This study seeks the pressure that brings the change in volume per atom of AlP (zinc blende) to -5.7 %, within 0.3 %, by means of PBEsol+D3 calculations with GPAW. In the present work, only the settings 2, 4, 6 and 8 GPa were accessible to calculation.

A first calculation is made at 4 GPa, giving -4.0 %. This value is too high, and since a single run does not indicate the direction of change, a second run is made at 8 GPa. It gives -7.3 %.

A straight line through the last two runs reaches the target at approximately 6.1 GPa. The nearest available setting, 6 GPa, gives -5.8 %. The result agrees with the target of -5.7 % within the tolerance, which concludes the search.